At which thickness of a film with (11-20) faces does the electron affinity of MgO (wurtzite) reach 2.894 eV, within 0.005 eV? Calculations with LDA in GPAW answer this. The structures were not relaxed with the method used here. They were relaxed with r2SCAN first. The available settings are limited to 6.6, 9.9, 13.2 and 16.5 Å.

At 6.6 Å, the first calculation gives 2.990 eV. The first run used an end setting. Its result is too high. So the remaining candidates all lie on one side. The run at 9.9 Å comes next. It yields 2.939 eV. The result is still short of the target, though it moved the right way. The next run, at 16.5 Å, gives 2.897 eV. This is within the tolerance of the target. The search ends with three runs in total.